### Searching crystals of two elements for a target effective electron mass

The task is to identify which of 12 crystals of two elements reaches an effective electron mass of 0.21 mₑ within 0.03 mₑ. Calculations with GLLB-SC in GPAW treat one candidate at a time. Structural relaxation preceded these calculations and was performed with PBEsol. For each candidate, the minimum direct gap is known from earlier calculations and is given below.

```
candidate	structure	minimum direct gap (eV)
CaC2	I4/mmm	3.9
NaSi	C2/c	2.6
HfO2	P4_2/mnm	7.0
HfO2	P4_2/nmc	7.9
GaN	wurtzite	3.2
CO2	C2/c	10.9
CdSe	zinc blende	1.4
SiO2	P3_221	10.0
LiH	rock salt	6.3
MgTe	wurtzite	4.6
ZnTe	zinc blende	2.1
KH	rock salt	7.6
```

Earlier results for crystals of two elements show that those with a larger minimum direct gap mostly have a larger effective electron mass. This guides the choice of candidates. The calculation for KH, taken first, yields 0.60 mₑ. Too high a value calls for a smaller minimum direct gap, so CaC2 (3.9 eV) follows. It gives 0.48 mₑ. To bring the value down, the next candidate is CdSe, with a smaller minimum direct gap of 1.4 eV. Its result is 0.10 mₑ. A linear estimate from the last two results puts the target near a minimum direct gap of 2.1 eV. The nearest remaining candidate is ZnTe (2.1 eV), which yields 0.11 mₑ. Because the result is too low, GaN is calculated next. Its minimum direct gap of 3.2 eV is larger, and it yields 0.19 mₑ. This crystal matches the target 0.21 mₑ, so the search stops here after five runs.